**Finding the thickness of a film with (010) faces that gives Sc2S3 (C2/m) the wanted mean nearest-neighbour distance**

We looked for the thickness of a film with (010) faces at which the mean nearest-neighbour distance of Sc2S3 (C2/m) comes to 2.475 Å, give or take 0.002 Å. All runs were done with PBEsol in VASP 6.6.1. We only have calculations at 5.5, 10.9, 16.4 and 21.9 Å, so those are the settings to choose from.

Starting at 5.5 Å, we get 2.462 Å. At the end of the range, the first run gave a value that is too low. That leaves settings on one side only. Next is 16.4 Å, which gives 2.503 Å.

The target lies between the results at 5.5 Å and 16.4 Å, so the next run is at 10.9 Å, in between. It gives 2.476 Å. That is within the tolerance, so the search stops here.